Using VASP with PBEsol, we searched for the pressure that brought the mean nearest-neighbour distance of CrMoO6 (P4/mmm) to 1.8197 Å, within a tolerance of 0.0010 Å. Only the settings 0, 2.5, 5 and 7.5 GPa were available for the calculations.

We started at 0 GPa and obtained 1.8275 Å.

The value obtained so far was too high. Since pressure usually brings the atoms closer together, the search moved to 5 GPa, which gave 1.8134 Å.

A straight line through the last two runs reached the target at about 2.8 GPa. The nearest available setting, 2.5 GPa, gave 1.8203 Å.

This value fell within the tolerance, so the search was concluded after three runs.